The aim was to find the strain along [100] under uniaxial stress for which the volume per atom of Si2Ge3SnN8 (Pm) equals 12.217 Å³ within 0.006 Å³. All runs used PBEsol in VASP. Calculations are available only at the following settings: -1.5, -1, -0.5 and 0 %.

An initial calculation at 0 % yields 12.231 Å³.
Because stretching a crystal usually gives it more volume, a value that is too high indicates on which side the target lies. The next run was therefore made at -0.5 % and yielded 12.200 Å³.
Neither -0.5 % nor 0 %, although adjacent and bracketing the target of 12.217 Å³, yields a result within the tolerance. The closest is obtained with 0 %, at 12.231 Å³. A linear estimate between the two results gives about -0.23 % for the point at which the target would be met.